For SnS2 (CdI2 type), the number of layers giving a band gap of 2.14 eV within 0.01 eV is sought through HSE03 calculations in VASP 6.6.1. Crystal structures were relaxed beforehand with PBE+D3(BJ). We considered exclusively the values 1, 2, 3 and 4 layers.

The first run, at 4 layers, gives 2.05 eV.

An initial calculation at the limit of the range gave a value below the target. Only settings in one direction are therefore left, and 2 layers follows with 2.14 eV.

This lies within the tolerance of the target, so the search ends after two runs.